For Al2In4Sb3N3 (P3m1), we seek the pressure that yields a density of 6.32 g/cm³ to within 0.01 g/cm³, by means of r2SCAN+rVV10 calculations in VASP. The search is restricted to the discrete settings 0, 0.5, 1 and 1.5 GPa.

An initial run at 0 GPa yields 6.20 g/cm³.

The present value is too low. Because pressure raises the density, the appropriate next setting is 1 GPa, and this yields 6.32 g/cm³. This value meets the target within the tolerance, and no further calculations are required.